Mg2ZnCdO4 (R-3m): finding the pressure that gives a chosen lattice parameter a

I looked for the pressure at which Mg2ZnCdO4 (R-3m) has a lattice parameter a of 2.9908 Å, allowing 0.0040 Å either way, and used r2SCAN in VASP for every run. The settings are limited to 0, 5, 10 and 15 GPa, so any run has to use one of them.

My first run was at 10 GPa. It gave 3.0123 Å. The current value is too high. Pressure usually shortens the lattice parameters, so I chose 15 GPa as the next setting. It gave 2.9886 Å. Since this lies within the tolerance, no further runs were needed. The search took two runs in total.